Using PBEsol0 in VASP 6.6.1, we calculate the band gap of candidates from a set of 8 crystals with the zinc-blende structure, one at a time, until one lies within 0.1 eV of 1.0 eV. Before running these calculations, we relaxed all structures with PBEsol. Before starting, here is the mean atomic mass of every candidate, taken as known.

| candidate | mean atomic mass (u) |
|---|---|
| InAs | 95 |
| AlAs | 51 |
| HgSe | 140 |
| BP | 21 |
| GaP | 50 |
| HgS | 116 |
| GaAs | 72 |
| CdO | 64 |

Earlier results for crystals with the zinc-blende structure show that those with a higher mean atomic mass mostly have a smaller band gap. We use this to guide the choice.

1. The first candidate is AlAs, and its band gap comes out as 2.7 eV.
2. Since the result is too high, the next candidate should have a higher mean atomic mass. We take HgS (116 u) and get 0.6 eV.
3. Drawing a straight line through the last two points, we expect the target near a mean atomic mass of 104 u. We pick InAs (95 u), the nearest remaining, and get 1.0 eV.

With this result, the crystal we were after has been found.